Using LDA in CP2K, we calculate the density of 11 crystals of space group R3m that contain oxygen one after another until one reaches 4.190 g/cm³ within 0.080 g/cm³. For every candidate, the mean atomic mass is already known and appears in the following table.

| candidate | mean atomic mass (u) |
|---|---|
| ScZnGaO4 | 34.87 |
| MgZnCd2O4 | 47.31 |
| Sc2O3 | 27.58 |
| Al2O3 | 20.39 |
| ScAlSb2O6 | 41.15 |
| MgAlGa3CdO8 | 35.78 |
| ScFeSb2O6 | 44.03 |
| Zn6CuO7 | 40.56 |
| ScSbO3 | 42.94 |
| Mn3PO7 | 27.98 |
| GaInCdO4 | 51.56 |

In earlier results for crystals of space group R3m that contain oxygen, the density is mostly higher where the mean atomic mass is higher. This guides which candidate we examine next.

1. A first calculation for ScAlSb2O6 gives 5.516 g/cm³.
2. Being above the target, this points to a crystal with a lower mean atomic mass, and Sc2O3, at 27.58 u, yields 3.909 g/cm³.
3. The last two results place the target at a mean atomic mass of about 29.95 u on a straight line. Nearest among the remaining crystals is Mn3PO7 (27.98 u), which gave 4.176 g/cm³.

With this result, the search finds the crystal that matches the target of 4.190 g/cm³.